At which biaxial strain in the (0001) plane does GaAlAs2 (P3m1) have a maximum zone-centre phonon frequency without LO shift of 330 cm⁻¹, within 1 cm⁻¹? This is determined with GFN1-xTB calculations in tblite. Permitted settings for the runs are -2.4, -1.6, -0.8 and 0 %. Intermediate values are not available.

Run 1 is at 0 %: 321 cm⁻¹.

The opening run at the end of the available range fell short of the target. With one side excluded, -1.6 % is tried next. It gives 340 cm⁻¹.

From a straight line through the last two points, the target lies near -0.76 %. At -0.8 %, the nearest setting, the result is 330 cm⁻¹.

This is close enough to 330 cm⁻¹. The search is complete.